Picking one of the single layers that contain sulfur by its minimum direct gap

The question was which of 12 single layers that contain sulfur had a minimum direct gap of 1.70 eV, within 0.07 eV. I calculated the minimum direct gap for one candidate at a time with SCAN in GPAW. The mean nearest-neighbour distance of each candidate was already known from earlier calculations:

| candidate | mean nearest-neighbour distance (Å) |
|---|---|
| AlS | 2.313 |
| ZnAl2S4 | 2.254 |
| GeSeS | 2.468 |
| PtS2 | 2.376 |
| InBiS3 | 2.664 |
| In2SeS | 2.583 |
| Sb2S3 | 2.710 |
| GaS | 2.343 |
| MoSeS | 2.446 |
| SnSeS | 2.627 |
| Ga2SeS | 2.402 |
| GaInSeS | 2.499 |

I relied on a trend seen in earlier results for single layers that contain sulfur: a larger mean nearest-neighbour distance mostly came with a smaller minimum direct gap.

I started with GaS, which gave 2.94 eV. That was too high, so I took a crystal with a larger mean nearest-neighbour distance next: SnSeS, with a mean nearest-neighbour distance of 2.627 Å. It gave 1.72 eV. With this crystal inside the tolerance, the search was complete after two runs.